### Search among crystals of four elements for a given longitudinal speed of sound

Goal: among 14 crystals of four elements, find one with a longitudinal speed of sound of 3.410 km/s within 0.100 km/s. The longitudinal speed of sound is computed with SevenNet-l3i5+D3(BJ) in SevenNet for one candidate after another.

For each candidate I already have the mean atomic mass:

```
candidate           mean atomic mass (u)
Hf2SiGeO8 (I-4)                    48.81
AlGaIn2Sb4 (Cm)                   101.67
LaTaPb2O6 (R-3)                    83.03
AlGaAg2S4 (I-4)                    55.09
SiGeSn2O8 (I-4m2)                  38.84
HfZn2SnO6 (Cm)                     52.40
ScAl2InO6 (P-3m1)                  30.97
Ga3In2As4N (R3m)                   75.25
AlGaIn2O6 (P-6m2)                  42.23
BaSr3Cl4F4 (I4mm)                  51.50
Ca2HfSnO6 (P2_1/c)                 47.34
YSc2In3N6 (C2/m)                   50.61
SiGeSn2O8 (I-4)                    38.84
Ba2HfTiSe6 (Fm-3m)                 97.48
```

Earlier results for crystals of four elements show that those with a higher mean atomic mass mostly have a lower longitudinal speed of sound. This relation guides the choice among the candidates. The first calculation, for HfZn2SnO6, gives a longitudinal speed of sound of 5.076 km/s. Above the target, so next comes Ga3In2As4N, whose mean atomic mass is higher at 75.25 u. It gives 3.998 km/s. Linear estimate from the last two results: a mean atomic mass of about 87.71 u. Nearest remaining candidate: LaTaPb2O6, with 83.03 u. Result: 4.075 km/s. This is against the rule of thumb: LaTaPb2O6 lies further from the target than before. Other factors besides mean atomic mass play a part, so I keep searching. Since the result is above the target, I picked a crystal with a higher mean atomic mass: Ba2HfTiSe6, at 97.48 u. It gives 4.041 km/s. The value lies above the target, which points to a higher mean atomic mass. The next candidate is AlGaIn2Sb4, with 101.67 u, and it yields 3.447 km/s. This is the crystal I was looking for, so the search ends here.